To locate the biaxial strain in the (001) plane that brings the mean nearest-neighbour distance of Zr3HfO8 (P1) to 2.097 Å (tolerance 0.001 Å), we carried out a series of MACE-MPA-0 calculations with MACE. Calculations are available only at the following settings: -0.75, 0, +0.75 and +1.5 %.

An initial calculation at +0.75 % yields 2.105 Å. It is known that stretching a crystal usually moves its atoms apart. As the value so far was too high, the search moved to 0 %, where the result was 2.096 Å. With the target of 2.097 Å reproduced within the tolerance, the search is complete.